## Target lattice thermal conductivity at 300 K within a set of crystals that contain strontium

The aim is to find which of 10 crystals that contain strontium has a lattice thermal conductivity at 300 K of 1.5 W/(m K), to within 0.3 W/(m K). The lattice thermal conductivity at 300 K is calculated for one candidate at a time with PBEsol in VASP 6.6.1. The candidates and their Debye temperature, as obtained in earlier calculations, are tabulated below.

```
candidate         elastic Debye temperature (K)
SrCd2P2 (P-3m1)                          306.56
SrSnB2O6 (R-3)                           485.04
Sr2PBr (R-3m)                            242.47
Sr6SnO8 (Fm-3m)                          423.81
SrCd2As2 (P-3m1)                         250.54
SrTe (rock salt)                         209.69
Sr2BrN (R-3m)                            291.13
Sr2CaSe3 (P-3m1)                         284.56
SrCa3O4 (Pm-3m)                          585.72
SrBr2 (fluorite)                         171.97
```

Among crystals that contain strontium, a higher Debye temperature has mostly gone with a higher lattice thermal conductivity at 300 K in earlier results. This trend is used to choose which candidate to try.

The search starts with SrTe, which gives 9.2 W/(m K). This is too high, so a crystal with a lower Debye temperature comes next: SrBr2, whose Debye temperature is 171.97 K. It gives 1.6 W/(m K). With this the search is complete after two runs: this is the crystal required.